The aim of this part is to find the pressure at which the density of ZnSnO2 (P4/nmm) reaches 5.6 g/cm³, to within 0.1 g/cm³, using rev-vdW-DF2 calculations in VASP 6.6.1. Only the settings 0, 4, 8 and 16 GPa were available for the runs.

A first run was made at 0 GPa and gave 5.2 g/cm³.

It is known that pressure raises the density. As the current value was too low, this pointed towards 4 GPa, and that run returned 5.6 g/cm³. As this falls within the allowed deviation from 5.6 g/cm³, the search stopped here, having taken two runs in total.